## Si3GeO8 (C2/m): choice of biaxial strain in the (100) plane for a target strain normal to the plane

At what biaxial strain in the (100) plane does the strain normal to the plane of Si3GeO8 (C2/m) reach -0.97 %, within 0.10 %? Calculations with rigid-ion Morse in LAMMPS 22 Jul 2025 answer this. No setting other than -1.5, -0.75, +0.75 and +1.5 % is open for a run.

The search starts at +1.5 %. The result there is -1.21 %. The last result was too low. The choice of the next setting follows from the fact that a crystal that is stretched in a plane usually gets thinner across it. That setting is -0.75 %. It yields 0.63 %. One result at -0.75 % and one at +1.5 % lie on either side of the target. The next run is at +0.75 %, in between. It gives -0.61 %. Between +0.75 % and +1.5 % there is no further setting. The target of -0.97 % lies between their two results. Each misses it by more than the tolerance. The closer is +1.5 %, giving -1.21 %. A linear estimate places the target near +1.20 %.